This brief records a search among 8 films with (001) faces that contain cobalt for a net spin moment per atom of 1.674 μB (tolerance 0.030 μB). Each candidate is calculated in turn with FLEUR MaX-R8.1 at the LDA level. The geometries were not optimised in these runs but taken from relaxations performed with PBEsol. Earlier calculations provide the density of states near the Fermi level for every candidate, as given in the following table.

| candidate | crystal structure | film | DOS within 0.2 eV of the Fermi level (states/eV per atom) |
|---|---|---|---|
| Co(001) | fcc | 6.9 Å | 1.34 |
| Co2Ni3(001) | Immm | 18.4 Å | 1.28 |
| Fe3CoNi(001) | – | 13 Å, Co at the surface | 1.33 |
| FeCo2(001) | I4/mmm | 15.9 Å | 1.39 |
| FeCoSnO3(001) | – | 13 Å, Sn at the surface | 0.64 |
| Fe3Co2(001) | I4/mmm | 7.0 Å | 1.44 |
| Co5Ni(001) | P2/m | 18.0 Å | 1.17 |
| Fe2CoO3(001) | – | 13 Å, Fe at the surface | 0.85 |

Among films with (001) faces that contain cobalt, a higher density of states near the Fermi level has in earlier results mostly gone together with a larger net spin moment per atom. The search makes use of this tendency. For the first candidate, Co2Ni3(001), the net spin moment per atom comes out as 1.020 μB. The last value being too low, Fe3Co2(001) follows, with a higher density of states near the Fermi level of 1.44 states/eV per atom. It returns 2.386 μB. From the last two results, a straight line indicates a density of states near the Fermi level of roughly 1.36 states/eV per atom. Co(001), whose density of states near the Fermi level of 1.34 states/eV per atom is nearest among those left, gives 1.654 μB. This candidate satisfies the target within the tolerance, which completes the search after three runs.